**Setting pressure so that SrZrO3 (P4mm) has the wanted density**

Search over pressure for SrZrO3 (P4mm): the density should come to 5.452 g/cm³ within 0.020 g/cm³. Calculations: PET-OMat-S, UPET. Only the settings 0, 3, 6 and 9 GPa are open for runs.

Run 1 at 0 GPa yields 5.150 g/cm³. Current value: too low. It is known that pressure raises the density. This points to 3 GPa as the next setting, and it gives 5.261 g/cm³. Drawing a straight line through the last two results gives about 8.2 GPa. 9 GPa is the nearest setting and yields 5.455 g/cm³. This meets the target: 9 GPa, with 5.455 g/cm³.